The search covers 14 crystals of space group P-3m1, looking for a density of 5.581 g/cm³ within 0.200 g/cm³, and each candidate is calculated individually with PBE+D3(BJ) in VASP 6.6.1.

The mean atomic mass, known beforehand for all candidates, is given in the table below.

```json
[
  {"candidate": "PbAs8", "mean atomic mass (u)": 89.62},
  {"candidate": "MoS2", "mean atomic mass (u)": 53.36},
  {"candidate": "SnSe2", "mean atomic mass (u)": 92.22},
  {"candidate": "SnO2", "mean atomic mass (u)": 50.24},
  {"candidate": "BaSn2", "mean atomic mass (u)": 124.92},
  {"candidate": "Au2S3", "mean atomic mass (u)": 98.02},
  {"candidate": "CaMn2P2", "mean atomic mass (u)": 42.38},
  {"candidate": "LiP2", "mean atomic mass (u)": 22.96},
  {"candidate": "Si", "mean atomic mass (u)": 28.09},
  {"candidate": "Ge2Sb2Te5", "mean atomic mass (u)": 114.09},
  {"candidate": "ZnW2Br4", "mean atomic mass (u)": 107.53},
  {"candidate": "Se", "mean atomic mass (u)": 78.97},
  {"candidate": "Al2Te2O", "mean atomic mass (u)": 65.03},
  {"candidate": "LiSe2", "mean atomic mass (u)": 54.96}
]
```

The choice of candidates is guided by earlier results for crystals of space group P-3m1, in which a higher mean atomic mass has mostly gone together with a higher density.

The search begins with SnSe2, for which the density is 5.987 g/cm³. The result is too high, so a crystal whose mean atomic mass is lower comes next. That is PbAs8 (89.62 u), which gives 5.447 g/cm³. That matches the target of 5.581 g/cm³, and the search ends after two runs.